**The volume per atom of SiGe2SnO8 (Imm2) as a function of share of Ge replaced by Hf**

The question here: at what share of Ge replaced by Hf does the volume per atom of SiGe2SnO8 (Imm2) reach 11.50 Å³, within 0.08 Å³? We answer it with MACE-MPA-0 calculations in MACE. Only the settings 0, 25, 50, 75 and 100 % can actually be computed here.

The first run, at 75 %, gives 11.08 Å³.

This lies below the target. To see which way the value moves, we run at 25 % as well and get 10.32 Å³.

The last step went the wrong way, and a run at 100 %, on the other side, gives 11.49 Å³.

This lands close enough to 11.50 Å³, and we stop.